We look for the share of P replaced by As that brings the lattice parameter a of BP (wurtzite) to 3.159 Å, with a tolerance of 0.009 Å. Each run uses LDA in GPAW. You can run the calculation only at 0, 25, 50, 75 and 100 %.

At 25 %, the first calculation yields 3.203 Å. This lies too high. To learn which way the value moves, a second run at 75 % follows, giving 3.290 Å.

The direction was wrong. A run at 0 %, on the opposite side, gives 3.160 Å. This lies within the tolerance, so the search stops.